This section searches 8 crystals that contain tin for an effective electron mass of 0.205 mₑ, within 0.010 mₑ. Calculations are done individually with PySCF 2.15.1, using WC. Structures were taken from a prior relaxation with PBE. Values of band gap for each candidate, from earlier calculations, are listed below.

| candidate | structure | band gap (eV) |
|---|---|---|
| SiSnC2 | P6_3mc | 1.111 |
| TiSnPb2O6 | Fm-3m | 2.397 |
| SnSiO4 | F-43m | 2.675 |
| BaSrTiSnO6 | F-43m | 2.782 |
| Ba2TiSnO6 | Fm-3m | 2.578 |
| SnPbO3 | cubic perovskite | 0.755 |
| TiSnPb2O6 | Pm | 1.746 |
| CsSnBr3 | cubic perovskite | 0.568 |

For crystals that contain tin, earlier results indicate that a larger band gap mostly goes with a larger effective electron mass. The next candidate is chosen on this basis.

Starting with SiSnC2, the result is 0.302 mₑ. Above target. Next is CsSnBr3, with a smaller band gap (0.568 eV). Result: 0.122 mₑ. From a straight line through the two most recent results, the target lies at a band gap of about 0.818 eV. The next run is therefore SnPbO3 (band gap 0.755 eV), giving 0.207 mₑ. The result matches the target, which identifies this crystal as the one sought and ends the search.